# Finding the biaxial strain in the (111) plane that gives BP (zinc blende) the wanted maximum zone-centre phonon frequency without LO shift

We want the biaxial strain in the (111) plane that brings the maximum zone-centre phonon frequency without LO shift of BP (zinc blende) to 824 cm⁻¹, allowing 6 cm⁻¹ either way. Calculations with PBEsol in Quantum ESPRESSO 7.5 settle this. Calculations are only available at the following settings: -4.5, -3, -1.5 and 0 %.

Our first run is at −4.5 % and gives 892 cm⁻¹. A first run at the outermost setting gave a value that was too high. The only way to go from there is toward the other end, so we tried −3 % next and got 866 cm⁻¹. A linear estimate based on the last two runs gives about −0.6 %. The closest available choice is 0 %, which yields 811 cm⁻¹. With the target between the values at −3 % and 0 %, a run at −1.5 %, which sits between them, is the obvious next step. It gives 839 cm⁻¹. The target of 824 cm⁻¹ lies between the results for −1.5 % and 0 %, which are neighbouring settings, but neither is within the tolerance. The closer one is 0 %, with 811 cm⁻¹. A straight line between the two results reaches the target at about −0.7 %.

All of the runs mentioned above are gathered in the following table, in the order they were made.

| strain (%) | max. phonon at Γ, no LO shift (cm⁻¹) |
|---|---|
| −4.5 | 892 |
| −3 | 866 |
| 0 | 811 |
| −1.5 | 839 |